Let us find, among 8 crystals of the CdI2 type, one whose Fermi velocity is 7.7 ×10⁵ m/s within 0.1 ×10⁵ m/s. We calculate the candidates one by one with PBEsol in CP2K. For each candidate, the mean nearest-neighbour distance is known from earlier calculations and is shown in the table.

```
candidate,mean nearest-neighbour distance (Å)
PdPt2,2.758
W2C,2.110
PtTe2,2.727
AuPt2,2.785
PdTe2,2.729
Hg2H,2.418
WMo2,2.717
Ta2C,2.178
```

Among crystals of the CdI2 type, a larger mean nearest-neighbour distance has mostly gone with a lower Fermi velocity in earlier results, which tells us where to look.

We start with Hg2H, which gives 11.2 ×10⁵ m/s. That's above the target. Next is AuPt2, whose mean nearest-neighbour distance is larger at 2.785 Å, and it gives 4.2 ×10⁵ m/s. Being below the target, the result points to a smaller mean nearest-neighbour distance. For WMo2 (mean nearest-neighbour distance 2.717 Å), the calculation gave 7.7 ×10⁵ m/s. This crystal meets the target, and we have found it after three runs.